Which biaxial strain in the (001) plane brings the density of states near the Fermi level of Fe3Ni (C2/m) to 1.062 states/eV per atom, within 0.008 states/eV per atom? Calculations with PBEsol+SOC, done in VASP, settle this. The crystal structures were relaxed beforehand with PBEsol, a different method. Runs are possible only at -1.6, -0.8, 0, +0.8 and +1.6 %.

Run 1 is at 0 %. It gives 1.181 states/eV per atom.

The value is too high. One run does not show the direction. A second run at −1.6 % gives 1.225 states/eV per atom.

Wrong direction. Next run on the other side, at +0.8 %: 1.116 states/eV per atom.

From the last two runs, a straight line puts the target at about +1.99 %. At +1.6 %, the closest setting, the run gives 1.064 states/eV per atom.

This lies within the tolerance. The search is complete after four runs.